The aim is to find, among 9 crystals that contain carbon, one with a density of 5.25 g/cm³, to within 0.20 g/cm³. The density is calculated with CHGNet 0.3.0 in the chgnet package, one candidate at a time.

The table gives the known mean atomic mass for every candidate.

| candidate | mean atomic mass (u) |
|---|---|
| ZrHfCN (R3m) | 73.93 |
| Ti3WCN3 (P3m1) | 47.68 |
| Ti5CN4 (Immm) | 30.74 |
| Ti2InC (P6_3/mmc) | 55.64 |
| ZrNb3C4 (R-3m) | 52.25 |
| Si7C (P-43m) | 26.08 |
| Ga4CN2O (I-42m) | 41.86 |
| TaCrC2 (P-6m2) | 64.24 |
| Si2GeC (R3m) | 35.20 |

For crystals that contain carbon, earlier data link a higher mean atomic mass to a higher density in most cases, and this steers the selection.

The first candidate is Ti3WCN3, with a density of 7.82 g/cm³.

That is too high. The next candidate has a lower mean atomic mass: Ti5CN4 (30.74 u), which gives 5.26 g/cm³.

Close enough to 5.25 g/cm³, so this crystal is the one looked for.